## Finding a target volume per atom among crystals of two elements

A volume per atom of 18.66 Å³, within 0.60 Å³, is looked for among 13 crystals of two elements. Candidates are calculated singly with CHGNet 0.3.0 in the chgnet package.

Already available for all candidates is the mean atomic mass, as listed below.

| candidate | mean atomic mass (u) |
|---|---|
| TiO2 (Pnma) | 26.6 |
| TiO (C2/m) | 31.9 |
| ZnAu (CsCl type) | 131.2 |
| AlN (P6_3/mmc) | 20.5 |
| CoB (Pnma) | 34.9 |
| CuAu3 (Cu3Au type) | 163.6 |
| FeNi3 (Cu3Au type) | 58.0 |
| Ni3Pd (Cu3Au type) | 70.6 |
| InCd (WC type) | 113.6 |
| PtGe2 (Pnnm) | 113.4 |
| TiN (rock salt) | 30.9 |
| CuBi (NiAs type) | 136.3 |
| Ba4Bi3 (I-43d) | 168.0 |

Earlier results for crystals of two elements show that those with a higher mean atomic mass mostly have a larger volume per atom. This was used to guide the choice of candidates.

Ni3Pd is calculated first, and its volume per atom comes out as 11.98 Å³. Too low a value is found, so the search moves to a higher mean atomic mass. For PtGe2, with 113.4 u, 18.37 Å³ is obtained. With this, the sought crystal is found, and no further candidates were calculated.